### Identifying a crystal with the target volume per atom among crystals of space group Im-3m

Candidates from 14 crystals of space group Im-3m are calculated one by one with PBEsol in VASP 6.6.1 until one has a volume per atom of 28.7 Å³ within 0.5 Å³. The known mean atomic mass of the candidates is as follows:

```
candidate    mean atomic mass (u)
NbAu7                       184.0
Al4Ni3Ru                     48.1
Al4RhIr3                     98.4
La3ScAl4O12                  38.1
Fe5Co3                       57.0
Ti3AlCo4                     50.8
Ca3Cd8                       92.7
Cd7Pd3                      110.6
V3Sb7                       100.5
Al7Pd3                       50.8
Ba3SrSn4O12                  58.3
YAl3F12                      24.9
Ti4BeRu3                     63.0
Te3Se                       115.4
```

Earlier results for crystals of space group Im-3m show that those with a higher mean atomic mass mostly have a larger volume per atom, which guides the choice.

1. First, La3ScAl4O12 is calculated, giving 10.4 Å³.
2. A higher mean atomic mass should raise the result, so Te3Se (115.4 u) is calculated next, giving 28.8 Å³.

This is the crystal sought, and the search ends.